At which share of Te replaced by S does the density of ZnCd3Te4 (P-43m) reach 5.0 g/cm³, within 0.1 g/cm³? r2SCAN calculations in GPAW 26.7.0 are used to find out. Runs are available only at 0, 25, 50, 75 and 100 %.

At 25 %, the starting point, the result is 5.5 g/cm³. This is too high, and one run does not show which way to go, so a second run is made at 50 %. It gives 5.3 g/cm³.

The step helped but did not suffice. At 75 %, further along, the result is 5.0 g/cm³. The value falls inside the tolerance, and the search ends here.